The search covers 12 crystals that contain titanium. The goal is an effective hole mass of 0.66 mₑ within 0.09 mₑ, calculated for each candidate in turn with GLLB-SC in GPAW. A separate PBE relaxation fixed the crystal structures before this step. Earlier calculations give the minimum direct gap for every candidate. We collect these values in the following table.

| candidate | structure | minimum direct gap (eV) |
|---|---|---|
| ZrTiO4 | P-42_1m | 4.490 |
| BaTiO3 | R3m | 4.968 |
| TiPb3F10 | Pmmm | 3.325 |
| TiO2 | C2/m | 5.082 |
| HfTi3O8 | Cm | 4.546 |
| TiTl2CdTe4 | I-42m | 2.058 |
| PbTiO3 | P4mm | 4.203 |
| BaTiTe2H2 | Pmm2 | 0.561 |
| Ti3Pt3SiGe2 | I-4m2 | 1.617 |
| TiSn3TeS7 | R3m | 0.682 |
| BaTiH2Se2 | Pmm2 | 1.174 |
| NaZrTiBiO6 | Cm | 4.974 |

Among crystals that contain titanium, those with a larger minimum direct gap mostly have a larger effective hole mass in earlier results, and this guides our choice.

The search begins with NaZrTiBiO6. The calculation yields an effective hole mass of 1.77 mₑ. Too high, so you choose PbTiO3, whose minimum direct gap is smaller at 4.203 eV. The calculation gives 0.72 mₑ. That matches the target of 0.66 mₑ, and the search ends after two runs.